## Screening crystals that contain tin by formation energy

This search covers 9 crystals that contain tin. The goal is a formation energy of −1.82 eV/atom, within 0.07 eV/atom. Each candidate is calculated in turn with PBE in Quantum ESPRESSO.

Earlier calculations give the volume per atom for every candidate. They are listed here.

```
candidate         volume per atom (Å³)
TiSnPb2O6 (Pm)                    13.8
Y2MgAg2Sn (P3m1)                  24.2
SrSn2PbO6 (Amm2)                  14.0
CoRuSn2 (P2_1)                    16.9
Ca2SnS4 (Ama2)                    25.0
ZnCd2SnO4 (Pmm2)                  16.3
SnGeSiC (P3m1)                    19.0
PtSn (NiAs type)                  20.9
SrZrHfSnO6 (R3m)                  14.7
```

Candidates are chosen with one trend in mind. In earlier results for crystals that contain tin, those with a larger volume per atom mostly show a higher formation energy.

1. The search starts with PtSn. The result is −0.55 eV/atom.
2. This lies above the target. Next is ZnCd2SnO4, whose volume per atom is smaller, at 16.3 Å³. Its result is −1.11 eV/atom.
3. The value exceeds the target. The search moves to a smaller volume per atom. SrSn2PbO6 has 14.0 Å³ and gives −1.77 eV/atom.

The result is within the tolerance of the target. This crystal is the answer, found after three runs.